Worked exercise: searching crystals with the cubic perovskite structure for a given lattice parameter a

Exercise: search 15 crystals with the cubic perovskite structure for a lattice parameter a of 5.644 Å. The tolerance is 0.070 Å. We calculate one candidate at a time with TPSS in VASP 6.6.1. For all candidates, the mean atomic mass is known in advance. The values are as follows.

| candidate | mean atomic mass (u) |
|---|---|
| YBO3 | 30 |
| SrTiO3 | 37 |
| TiPbSe3 | 98 |
| SrSnO3 | 51 |
| CsMgF3 | 43 |
| SrHfO3 | 63 |
| PbTiO3 | 61 |
| KCdF3 | 42 |
| NbPbO3 | 70 |
| CsSnI3 | 126 |
| KMgF3 | 24 |
| RbHgBr3 | 105 |
| SrNbO3 | 46 |
| ZrSnO3 | 52 |
| SrRuO3 | 47 |

Among crystals with the cubic perovskite structure, a higher mean atomic mass mostly goes with a larger lattice parameter a. This is known from earlier results. It helps us choose the next candidate.

1. First we take YBO3. Its lattice parameter a is 3.468 Å.
2. Too low. Next comes CsSnI3, with a higher mean atomic mass of 126 u. It yields 6.299 Å.
3. We draw a straight line through the last two results. It reaches the target near a mean atomic mass of 104 u. The closest candidate left is RbHgBr3 (105 u), which gives 5.642 Å.

That is close enough to 5.644 Å. This crystal is our answer.